# Looking among crystals that contain rhenium for one with a given elastic constant C12

The question is which of 11 crystals that contain rhenium has an elastic constant C12 of 202.4 GPa, within 10.0 GPa. The elastic constant C12 is calculated for one candidate at a time with SevenNet-0 in SevenNet.

The table below lists the formation energy for each candidate, taken from earlier calculations.

```
candidate  structure  formation energy (eV/atom)
Fe2ReSi      Heusler                       −0.29
TiReGe         P-62m                       −0.47
ReMo3          Pm-3n                       −0.10
Li2IrReO6         R3                       −1.51
Co2ReSi      Heusler                       −0.13
SrReF6          R-3m                       −2.68
Fe8ReW3         P3m1                       −0.16
BaReF6          R-3m                       −2.73
CoRe2B2       P4/mbm                       −0.19
RePbF6          R-3m                       −2.07
Ba2TlReO6      Fm-3m                       −1.99
```

For crystals that contain rhenium, earlier results show that the elastic constant C12 is mostly higher where the formation energy is higher, so the search follows that trend.

The first candidate is Co2ReSi, and its elastic constant C12 comes out at 336.0 GPa. As the result lies above the target, the search continues with Li2IrReO6, where the formation energy is lower at −1.51 eV/atom, and obtains 77.1 GPa. The value falls short, so the next choice is CoRe2B2, whose formation energy of −0.19 eV/atom is higher. Its result is 262.6 GPa. A linear estimate from the last two results points to a formation energy of roughly −0.62 eV/atom. The nearest remaining crystal is TiReGe (−0.47 eV/atom), and its result is 197.8 GPa. This is the crystal we were looking for, so the search stops here.